## The mean nearest-neighbour distance of Si2GeSn3N8 (Pm) as a function of the share of Sn replaced by Zr

For Si2GeSn3N8 (Pm), the aim is a mean nearest-neighbour distance of 1.8559 Å, within 0.0005 Å, and the quantity to be varied is the share of Sn replaced by Zr. The calculations were carried out at the PET-OMat-S level in UPET 0.3.1. Calculations are, however, available only at 0, 33.3, 66.7 and 100 %, so the answer must be drawn from these settings alone.

We begin at 100 %, which gives 1.8633 Å. At the extreme setting tried first, the value came out too high. This leaves only the settings on one side of it, and of these 33.3 % is the next to be tried, yielding 1.8562 Å. With the target met to within the tolerance, nothing further is required.